**Step by step: reaching a chosen maximum zone-centre phonon frequency without LO shift in HgPbSe2 (single layer) by changing the biaxial strain in its plane**

Here we search for the biaxial strain in its plane that gives HgPbSe2 (single layer) a maximum zone-centre phonon frequency without LO shift of 172 cm⁻¹, with a tolerance of 1 cm⁻¹, by running PBEsol calculations in VASP. Runs are available at -1.5, -0.75, 0, +0.75 and +1.5 % and at no other settings.

A first calculation at +0.75 % yields 164 cm⁻¹. Since the value is too low and one run gives no direction, we probe at -0.75 %. This gives 172 cm⁻¹. This result is close enough to the target, so the search stops after two runs.